Find the strain along [1-100] under uniaxial stress for which the minimum direct gap of Ba2PCl (R-3m) is 2.454 eV, to within 0.006 eV. The minimum direct gap comes from GLLB-SC calculations in GPAW. Structure relaxation was done separately, with LDA. The available settings are 0, +1.5, +3 and +4.5 %. There are no runs at any other setting.

The first run is at 0 % and gives 2.575 eV. We started at one end of the settings and landed too high. So the search continues on the only side left, with +3 %, giving 2.482 eV.

Draw a straight line through the last two points: it hits the target near +3.9 %. We take +4.5 %, the closest setting, and get 2.450 eV. That is within the tolerance, so the search stops here.